Selection from crystals of space group P-43m by minimum optical phonon frequency

To identify which of 9 crystals of space group P-43m has a minimum optical phonon frequency of 195.88 cm⁻¹, within 7.00 cm⁻¹, candidates are calculated singly with LDA in CP2K.

Previously calculated values of mean nearest-neighbour distance are as follows.

| candidate | mean nearest-neighbour distance (Å) |
|---|---|
| Si3Ge5 | 2.38 |
| Cs4TiSe4 | 2.89 |
| Cd4TeS3 | 2.56 |
| Ge7C | 2.20 |
| Al4PN3 | 1.97 |
| In4Sb3P | 2.66 |
| ZnHg3Te4 | 2.69 |
| Al4AsN3 | 1.99 |
| Cd3HgSe4 | 2.62 |

The choice of candidates follows a trend seen in earlier results for crystals of space group P-43m, where a larger mean nearest-neighbour distance mostly goes with a lower minimum optical phonon frequency.

The search starts with Al4PN3, which gives 244.46 cm⁻¹.

With the result too high, the search turns to a larger mean nearest-neighbour distance. Ge7C, with 2.20 Å, gives 88.87 cm⁻¹.

Drawing a straight line through the two latest results gives a mean nearest-neighbour distance of roughly 2.04 Å. Among the candidates left, Al4AsN3 (1.99 Å) is closest and gives 194.85 cm⁻¹.

The result agrees with the target of 195.88 cm⁻¹ within the tolerance. The search ends with this crystal.